### Search among films that contain arsenic for a specified electron affinity

A crystal with an electron affinity of 3.721 eV, within 0.050 eV, was searched for among 12 films that contain arsenic. To this end, the electron affinity was computed with GPAW, using r2SCAN+D3(BJ), for one candidate at a time. The structures used here were obtained from a preceding relaxation with PBEsol. Values of the band gap are available from earlier calculations for all candidates and are collected in the following table.

```
candidate             crystal structure                    film  band gap (eV)
Al3AsP2(11-20)                     P3m1                   9.8 Å           1.19
Al2Ga2In2Sb3As3(100)                  –  8 Å, Sb at the surface           0.57
Ga5As3P2(100)                      Imm2                   7.9 Å           1.36
Cd2AsCl(11-20)                     P3m1                   4.4 Å           2.11
Al2GaAs3(100)                     I-4m2                   4.0 Å           2.09
LiAsSe2(010)                         Cc                  13.5 Å           0.76
BaZn2As2(101)                    I4/mmm                   7.8 Å           0.94
Al2GaAs2P(11-20)                   P3m1                   5.9 Å           0.58
Ga3As2P(11-20)                     P3m1                   5.9 Å           0.50
AlGa4As5(100)                      Imm2                   8.1 Å           1.34
AlGa2As3(11-20)                    P3m1                   6.0 Å           0.48
Al2Ga2In2As3P3(100)                   –   8 Å, P at the surface           1.36
```

Earlier results for films that contain arsenic show that those with a larger band gap mostly have a smaller electron affinity. This trend was used to guide the choice of candidates.

A value of 4.597 eV was obtained for the first candidate, LiAsSe2(010).

A crystal with a larger band gap was required, since the result was too high. For Al2GaAs3(100), with 2.09 eV, the calculation yielded 3.674 eV.

This crystal is therefore the one that was sought, and the search was ended.